Here the search is over 13 crystals of three elements for a formation energy of -2.3163 eV/atom, allowing 0.1000 eV/atom. The calculations are done one at a time with PBE in Quantum ESPRESSO. For each candidate, the known mean atomic mass is given in the following table.

\begin{tabular}{lr}
\hline
candidate & mean atomic mass (u) \\
\hline
TaAl4Co (R-3m) & 58 \\
ZrTiGe2 (R-3m) & 71 \\
NaBiS2 (Fdd2) & 74 \\
Hf3Mo2N5 (Immm) & 80 \\
Fe2Ni5Ir (I4/mmm) & 75 \\
HfMnF6 (Fm-3m) & 43 \\
Li4NiF7 (F-43m) & 18 \\
Zn3Hg2O5 (R3m) & 68 \\
HfTi2N3 (Immm) & 53 \\
Li5TaO5 (C2/m) & 27 \\
MgCdO2 (P3m1) & 42 \\
Ni6WMo (P-6m2) & 79 \\
Fe2Co3Au3 (Pmmm) & 110 \\
\hline
\end{tabular}

To choose the next candidate, it helps that for crystals of three elements a higher mean atomic mass has mostly gone with a higher formation energy in earlier results.

1. The first candidate is HfTi2N3, with a formation energy of -1.7165 eV/atom.
2. Since the result is too high, I moved to a crystal with a lower mean atomic mass, namely MgCdO2 (42 u), which gives -1.7526 eV/atom.
3. That is too high, so the next candidate should have a lower mean atomic mass: Li5TaO5, with 27 u. It gives -2.3506 eV/atom.

With this result the crystal counts as a match for -2.3163 eV/atom, and no further candidates need to be checked.